The task is to find a crystal among 8 crystals that contain tantalum whose formation energy is -0.2029 eV/atom. A deviation of 0.0500 eV/atom is allowed. We calculate one candidate after another with PBE in VASP. Previous calculations provide the mean nearest-neighbour distance for all candidates. They are listed in the following table.

| candidate | mean nearest-neighbour distance (Å) |
|---|---|
| Ti5Ta3Si8 (Pmm2) | 2.60 |
| Ta3Mo2C5 (Immm) | 2.21 |
| TaMnFe4 (P-6m2) | 2.49 |
| TaWC2 (Fd-3m) | 2.21 |
| HfTa3C2O2 (P3m1) | 2.26 |
| TaAgO3 (R3c) | 2.08 |
| ZrTiTaN3 (P3m1) | 2.19 |
| TaNbC2 (Imm2) | 2.27 |

Earlier data on crystals that contain tantalum help here. In these, the formation energy is mostly higher where the mean nearest-neighbour distance is larger. This tells us which candidate to try.

HfTa3C2O2 is calculated first. Its formation energy is -1.0202 eV/atom. The last result is too low. We therefore try TaMnFe4, whose mean nearest-neighbour distance of 2.49 Å is larger. This gives -0.0869 eV/atom. This is too high. So we pick a crystal with a smaller mean nearest-neighbour distance: TaNbC2, with 2.27 Å. It gives -0.2180 eV/atom. This is the crystal we were looking for. The search stops here.